# Finding the biaxial strain in the (0001) plane at which GaIn3S6 (R3) reaches a given strain normal to the plane

We seek the biaxial strain in the (0001) plane at which GaIn3S6 (R3) has a strain normal to the plane of 2.4 %, to within 0.2 %. The strain normal to the plane is calculated with r2SCAN using VASP. Consider only -3, -1.5, +1.5 and +3 %, since runs at any other setting are not possible here.

Start with +1.5 %. The result is -1.3 %. The value so far is too low. Since a crystal that is stretched in a plane usually gets thinner across it, the next setting is -3 %. It gives 2.5 %. The tolerance is satisfied, and the search is complete. An interpolation between the calculated points places an exact 2.4 % at roughly -2.88 %.